Goal: find the share of Te replaced by Se that gives Ti2Te2C (I4/mmm) a mean nearest-neighbour distance of 2.383 Å, to within 0.004 Å. Each run is a rev-vdW-DF2 calculation in Quantum ESPRESSO 7.5. Calculations exist for 0, 25, 50, 75 and 100 % and for no other settings.

A first calculation at 25 % returns 2.359 Å. This is too low. One run does not show which way to go, so we try 0 %. It gives 2.381 Å. The result meets the tolerance. We stop here.